**Selecting, from crystals of space group P4/mmm that contain tin, a crystal of given elastic constant C33**

The aim is to identify which of 12 crystals of space group P4/mmm that contain tin has an elastic constant C33 of 86.36 GPa, to within 10.00 GPa. The elastic constant C33 is calculated with r2SCAN in VASP, one candidate at a time. Previous calculations have established the volume per atom of each candidate. The table below presents these values.

| candidate | volume per atom (Å³) |
|---|---|
| GeSnSe2 | 24.8 |
| Mg4GeSn | 23.6 |
| AuSn | 21.8 |
| LaSnPb2 | 29.4 |
| CuSnPF | 17.2 |
| KLaSn2O6 | 13.4 |
| NiAu2Sn | 16.8 |
| AuPd2Sn | 17.0 |
| NiPt2Sn | 15.2 |
| LaPt2Sn | 21.5 |
| LaIn2Sn | 27.3 |
| LaPd2Sn | 21.4 |

For crystals of space group P4/mmm that contain tin, previous results suggest that the volume per atom and the elastic constant C33 tend to move in opposite directions: those with a larger volume per atom mostly have a lower elastic constant C33. This serves as a guide in the present search.

The search begins with LaPt2Sn, for which the calculation gives 146.64 GPa.

To lower the result, a candidate with a larger volume per atom is selected, namely GeSnSe2 (24.8 Å³). It yields 149.69 GPa.

This departs from the rule of thumb: the result for GeSnSe2 lies further from the target, so factors other than the volume per atom must also play a part. Since the result exceeds the target, the next candidate is chosen with a larger volume per atom. This is LaIn2Sn, with a volume per atom of 27.3 Å³, and its calculation yields 83.53 GPa.

This crystal is therefore the one that was sought, and the search ends after three runs.